# Setting the lattice parameter b of Ga2B3As2N3 (Cm) by pressure

At what pressure does the lattice parameter b of Ga2B3As2N3 (Cm) reach 3.2055 Å, within 0.0020 Å? Calculations with PBE in VASP answer this. The choice of setting is limited to 0, 2, 4 and 6 GPa.

Start at 0 GPa. This gives 3.2236 Å. Current value: too high. Because pressure usually shortens the lattice parameters, we move to 4 GPa. Result: 3.1906 Å. The linear estimate from the last two runs is about 2.2 GPa. We take 2 GPa, the nearest available, and obtain 3.2064 Å. That is within the tolerance, so no further run is needed. Total: three runs.

Here are all the runs, in the order they were done.

| pressure (GPa) | b (Å) |
|---|---|
| 0 | 3.2236 |
| 4 | 3.1906 |
| 2 | 3.2064 |